Finding the pressure that gives ScTaO4 (P-4m2) the wanted minimum direct gap

Here's the question: at which pressure does the minimum direct gap of ScTaO4 (P-4m2) reach 4.37 eV, to within 0.01 eV? We answer it with HSEsol calculations in VASP 6.6.1. One thing to keep in mind is that the structures were relaxed beforehand with a different method, PBEsol. The runs available to us cover 0, 3, 6 and 9 GPa, and nothing in between.

We start at 0 GPa and get 4.34 eV. Because the first run used an extreme setting and undershot, every remaining candidate lies on the same side. Next up is 3 GPa, and it comes out at 4.37 eV. That is within the tolerance, so we stop.